### Locating the pressure at which MgCN2 (R-3m) attains a required mean nearest-neighbour distance

The aim here is to find the pressure for which MgCN2 (R-3m) has a mean nearest-neighbour distance of 1.438 Å, to within 0.002 Å. Calculations were carried out with CP2K 2026.2 at the LDA level. Runs are available at 0, 4, 8, 12 and 16 GPa and at no other settings.

A calculation at 16 GPa gives a value of 1.431 Å. Because pressure usually brings the atoms closer together, a result that is too low points towards 12 GPa. The calculation at that setting gives 1.438 Å. With the target of 1.438 Å now matched within the tolerance, the search ends after two runs.